From 13 crystals of space group P3m1 that contain sulfur, a crystal is to be identified whose mean nearest-neighbour distance is 2.3289 Å, within 0.0100 Å. The mean nearest-neighbour distance is obtained one candidate at a time from PET-OMAD-S calculations in UPET.

The table below lists the mean atomic mass of each candidate, which is already known.

| candidate | mean atomic mass (u) |
|---|---|
| Zn2HgS3 | 71.25 |
| Mg3CdSe2S2 | 50.92 |
| MgCd2TeS2 | 73.47 |
| CdHg5Te3S3 | 132.86 |
| Zn2Pb2Te2SeS | 113.92 |
| Mg4TeSe2S | 51.85 |
| ZnBeS2 | 34.63 |
| InCuSeS | 72.35 |
| Zn6Te2SeS3 | 68.55 |
| ZnCd3Hg2Se5S | 102.56 |
| Zn4SeS3 | 54.58 |
| Zn6Te3Se2S | 80.42 |
| Ti2WMoSe2S2 | 74.70 |

Earlier results for crystals of space group P3m1 that contain sulfur show that those with a higher mean atomic mass mostly have a larger mean nearest-neighbour distance. This guides the choice of candidates. The first crystal calculated is ZnBeS2, with a result of 2.1551 Å. To raise the result, the search moves to a higher mean atomic mass: Zn2HgS3, with 71.25 u, gives 2.3489 Å. The last two results, joined by a straight line, point to a mean atomic mass of about 67.47 u. The nearest candidate left is Zn6Te2SeS3 (68.55 u), which gives 2.3891 Å. For Zn6Te2SeS3, the result moved in the wrong direction, which shows that the mean atomic mass is not the sole guide. The search is continued. As the value exceeds the target, the next candidate should have a lower mean atomic mass. This is Zn4SeS3, at 54.58 u, which gives 2.3317 Å. This crystal therefore satisfies the condition, and the search ends after four runs.